Calculations with SevenNet-l3i5 in SevenNet, done for one candidate at a time, are used to find which of 12 crystals of space group I-4m2 that contain nitrogen has a longitudinal speed of sound of 5.226 km/s, within 0.070 km/s. The mean atomic mass, already known, is listed for each candidate below.

```
candidate,mean atomic mass (u)
ZrHf2TiN4,69.01
Al3P2N,26.15
YSc2Ga2N5,38.83
Hf2TiNbN4,69.22
Zr2HfNbN4,63.73
ZrHf2TaN4,85.65
Hf2NbAlN4,66.61
AlGa2N3,34.74
YSc2InN4,43.71
Hf2NbMoN4,75.23
Ta2Mo2CN,96.64
ZrHf2NbN4,74.64
```

Since earlier results for crystals of space group I-4m2 that contain nitrogen show a lower longitudinal speed of sound mostly where the mean atomic mass is higher, the candidates are chosen with this in mind.

First comes Hf2NbAlN4, whose longitudinal speed of sound comes out as 6.177 km/s.

For Ta2Mo2CN, chosen for its higher mean atomic mass of 96.64 u after a result that was too high, the calculation gives 5.212 km/s.

The target of 5.226 km/s is met within the tolerance by this crystal, and no further candidates are needed.